# Ionisation energy across a set of films with (100) faces

We search 10 films with (100) faces for an ionisation energy of 7.9 eV, within 0.1 eV, calculating one candidate at a time with HSE03 in VASP. The structures used here had been relaxed with r2SCAN in a previous step. The following table gives each candidate with its band gap, taken from earlier calculations.

\begin{tabular}{lrrr}
\hline
candidate & crystal structure & film & band gap (eV) \\
\hline
In5Sb3P2(100) & Imm2 & 6.6 Å & 0.767 \\
GaIn2SbAs2(100) & Imm2 & 8.6 Å & 1.438 \\
Cd5Te4Se(100) & I-4m2 & 9.1 Å & 1.906 \\
Sn4PbSe5(100) & I4/mmm & 8.5 Å & 1.126 \\
Al2Ga3As5(100) & I-4m2 & 8.0 Å & 1.559 \\
Sc3InN4(100) & I4/mmm & 11.3 Å & 2.090 \\
Sc5InN6(100) & C2/m & 14.3 Å & 0.988 \\
ZrHfTi2O8(100) & Imm2 & 10.1 Å & 2.997 \\
Zn2AgBO4(100) & I-42m & 11.8 Å & 1.867 \\
Ga3Sb2As(100) & I-4m2 & 6.3 Å & 0.414 \\
\hline
\end{tabular}

For films with (100) faces, earlier results indicate that the ionisation energy is mostly higher where the band gap is larger. The choice of candidates follows this.

A first calculation for Sn4PbSe5(100) gives 4.7 eV.

The value is too low, so we turn to ZrHfTi2O8(100), whose band gap is larger at 2.997 eV. Its result is 7.9 eV.

The crystal matches the target value 7.9 eV within the tolerance, which ends the search.